**A step-by-step search among crystals of space group P2_1 for a target longitudinal speed of sound**

Our task is to find a crystal. It should have a longitudinal speed of sound of 4.24 km/s, within 0.20 km/s. The candidates are 10 crystals of space group P2_1, and we calculate them one by one with PET-OMat-S in UPET 0.3.1. Each candidate has a known mean atomic mass. The following table lists them.

```
candidate   mean atomic mass (u)
Co2SbAsS2                     63
AgBiP2Se6                     85
Fe2SiGe                       53
CrMoSi2                       51
Al4AgAu2Pt                   101
RuMoGe2                       86
SiSn                          73
NiRuSi2                       54
WTeO6                         51
Ba2SnPbS4                     91
```

Here is a useful pattern from earlier results. Among crystals of space group P2_1, the longitudinal speed of sound is mostly lower when the mean atomic mass is higher. This guides the search.

We start with AgBiP2Se6. The calculation gives 2.15 km/s. The target is higher than this. We move to a crystal with a lower mean atomic mass. That is Fe2SiGe, at 53 u. The result is 6.54 km/s. A straight line through the last two results puts the target at a mean atomic mass of about 70 u. Of the remaining candidates, SiSn comes nearest (73 u), and it gives 3.83 km/s. A linear estimate from the last two results places the target near a mean atomic mass of 70 u. The closest remaining candidate is Co2SbAsS2, at 63 u, giving 5.85 km/s. After four runs, the search has not found the crystal it was looking for. The search rule and the results so far both point to a mean atomic mass between 63 u and 73 u. We checked the remaining candidates against this range. None of them falls inside it. For comparison, the closest result was 3.83 km/s, for SiSn.